Exercise: find the strain along [100] under uniaxial stress for which the volume per atom of Cs2Tl2BrCl5 (I4mm) equals 34.80 Å³ to within 0.01 Å³. We use PBEsol, as implemented in CP2K 2026.2. The calculations are limited to the settings -3.6, -2.4, -1.2 and 0 %.

We begin at 0 %. The result is 34.90 Å³. Physics helps here: stretching a crystal usually gives it more volume. The current value is too high. So we move to -2.4 %. Its result is 34.71 Å³. A linear estimate from the last two runs gives about -1.3 %. The nearest setting we can use is -1.2 %. There the value is 34.80 Å³. This is within the tolerance. The search ends here.